## Tuning the mean nearest-neighbour distance of CuSnO2 (P4mm) by number of layers

The question is which number of layers gives CuSnO2 (P4mm) a mean nearest-neighbour distance of 2.029 Å, allowing a deviation of 0.001 Å. I answer it with VASP 6.6.1, at the PBE+D3(BJ) level. For this question I am restricted to runs at 1, 2, 3 and 5 layers.

The first run, at 2 layers, gives 2.025 Å.

Too low. To find the direction I need a second point, and at 5 layers I obtain 2.035 Å.

The results at 2 layers and 5 layers fall on either side of the target. A run at 3 layers, in between, gives 2.028 Å.

This is within the tolerance, so I stop here.